To find which of 12 crystals of four elements reached a maximum zone-centre phonon frequency without LO shift of 664.7 cm⁻¹, within 20.0 cm⁻¹, candidates were calculated singly with MACE-MPA-0+D3(BJ) in MACE. The bulk modulus of the candidates had been calculated before, and the values appear in the table below.

| candidate | structure | bulk modulus (GPa) |
|---|---|---|
| HfAl2PbO6 | P4/mmm | 177.6 |
| InCuSeS | Cc | 66.3 |
| ScGaIn2O6 | R3 | 167.5 |
| GeSnSb4Te8 | Cm | 40.8 |
| LaSc2GaO6 | R3 | 156.3 |
| KLaSn2O6 | P4/mmm | 158.3 |
| Ba2HfTiO6 | P4/mmm | 169.7 |
| LaSc2RuO6 | R3 | 131.3 |
| Lu2GaInO6 | P-3m1 | 151.2 |
| YSc4In2N7 | Cm | 182.5 |
| Y2Bi2Te3Se3 | Cm | 35.8 |
| ZnCdPbO4 | Pmma | 121.8 |

Earlier results for crystals of four elements showed that those with a higher bulk modulus mostly had a higher maximum zone-centre phonon frequency without LO shift, and this guided the choice.

Lu2GaInO6 was calculated first. Its maximum zone-centre phonon frequency without LO shift came to 643.3 cm⁻¹.

With the result too low, the next pick was LaSc2GaO6, whose bulk modulus was higher at 156.3 GPa. It gave 657.1 cm⁻¹.

The match was close enough to 664.7 cm⁻¹, and the search among the crystals ended with this one.